The question is at which share of Cl replaced by Te the distance to the site's neighbours of PbCl2 (sheet) reaches 3.098 Å, within 0.008 Å. Calculations with SevenNet-l3i5 in SevenNet 0.13.0 provide the answer. Only the settings 0, 4.17, 7.14 and 12.5 % can be examined, as the runs are restricted to these values.

A first run at 0 % produces 2.937 Å. With the first run placed at one end of the range of settings and its result too low, the remaining candidates all lay on one side, and the following run, at 7.14 %, gave 3.054 Å.

A further step in the same direction, to 12.5 %, yields 3.096 Å. This is close enough to the target of 3.098 Å, and the search ended after three runs.

All runs mentioned in the preceding account are summarized below in their original order.

```
share replaced (%)	mean distance to neighbours (Å)
0	2.937
7.14	3.054
12.5	3.096
```